The goal is a crystal with an electron affinity of 1.9 eV, within 0.1 eV. The candidates are 9 films with (110) faces. We compute them one after another with HSE06@PBE in GPAW. We used structures relaxed previously with PBE.

Previous calculations provide the band gap for all candidates. The table below collects them.

| candidate | crystal structure | film | band gap (eV) |
|---|---|---|---|
| LiGaS2(110) | I-42d | 10.0 Å | 3.8 |
| BaO(110) | rock salt | 7.9 Å | 2.9 |
| Si(110) | diamond | 15.5 Å, H-capped | 1.5 |
| CsRbGeF6(110) | F-43m | 9.5 Å | 8.1 |
| AlInSbAs(110) | P222_1 | 13.1 Å | 1.3 |
| SnSeS(110) | Imma | 5.4 Å | 1.7 |
| Si2N2O(110) | Cmc2_1 | 14.2 Å | 5.2 |
| Na2Te(110) | antifluorite | 15.5 Å | 2.7 |
| Al3SbAs2(110) | – | 12 Å, Sb at the surface | 1.1 |

Earlier results for films with (110) faces show that a larger band gap mostly goes with a smaller electron affinity. This trend guides the choice of candidates.

1. We start with Na2Te(110), which gives 2.5 eV.
2. The result is too high. We therefore pick a crystal with a larger band gap: LiGaS2(110), at 3.8 eV. It gives 3.3 eV.
3. LiGaS2(110) departs from the expected trend. Its result lies further from the target. Other factors besides the band gap must matter. Since the value is above the target, we try Si2N2O(110), with a larger band gap of 5.2 eV. This gives 2.5 eV.
4. This exceeds the target. The next candidate has a larger band gap. We choose CsRbGeF6(110), with 8.1 eV, which yields 1.9 eV.

CsRbGeF6(110) yields 1.9 eV, which meets the target. The search required four runs.